This search looks for the share of In replaced by Al that brings the band gap of InAs (zinc blende) to 0.18 eV, within 0.07 eV, using PBEsol in VASP. Calculations are available at 0, 25, 50, 75 and 100 % and at no other settings.

The first run, at 0 %, gives 0.00 eV. Result too low at the extreme setting used first. Only one side is left to try, starting with 50 %: 0.64 eV.

A linear estimate from the last two runs points to about 14 %. The closest available setting, 25 %, gives 0.19 eV. Close enough to 0.18 eV, and the search stops here.